Which thickness of a film with (100) faces brings WMoC2 (Imm2) to the wanted work function

You wanted to know at which thickness of a film with (100) faces WMoC2 (Imm2) has a work function of 4.389 eV, to within 0.005 eV. I ran PBE in CP2K 2026.2 at several settings to find out. Keep in mind that the calculations can only be done at 4.4, 5.8, 7.3 and 8.8 Å.

Starting at 8.8 Å, the calculation gave 4.401 eV. After the first result came back too high at an end of the range, the search could only go one way. 7.3 Å was next in line and returned 4.388 eV. Since that falls inside the tolerance, no further runs were needed. In total it took two runs.